Goal: find the biaxial strain in the (001) plane at which MgZr2O5 (Cmcm) has an in-plane stress of -6.23 GPa, give or take 0.60 GPa. Method: rigid-ion Morse in LAMMPS. The settings we could run are -1.5, -0.75, +0.75 and +1.5 %. Nothing in between was computed.

First run at +0.75 %: 2.92 GPa. More stretching needs more tensile stress. Given that the value is too high, -1.5 % is the sensible next setting, and it gives -6.61 GPa. Good enough. The search ends here, after two runs in total. An interpolation between runs puts exactly -6.23 GPa at about -1.410 %.